Our target is a maximum atomic spin moment of 2.790 μB, with a tolerance of 0.030 μB, somewhere among 12 crystals of space group F-43m that contain platinum. We calculate the candidates one by one with PBEsol in GPAW 26.7.0.

Earlier calculations give the mean nearest-neighbour distance of each candidate, listed in the table below.

```
candidate,mean nearest-neighbour distance (Å)
MnGaAgPt,2.687
LiTiFePt,2.558
MnAgPtGe,2.710
FePd2Pt,2.651
MnNiPtGe,2.588
MnAlAgPt,2.682
Mn2PdPt,2.650
Mn2PtMo,2.611
Mn2CuPt,2.580
Mn2FePt,2.540
MnInNiPt,2.674
MnAgPtSn,2.784
```

Among crystals of space group F-43m that contain platinum, a larger mean nearest-neighbour distance has mostly gone with a larger maximum atomic spin moment in earlier results, and the search uses this to choose the next candidate.

The search begins with Mn2CuPt, whose maximum atomic spin moment is 3.380 μB. The result is above the target. We move to a crystal with a smaller mean nearest-neighbour distance, Mn2FePt at 2.540 Å, and obtain 2.800 μB. This is the crystal the search was looking for.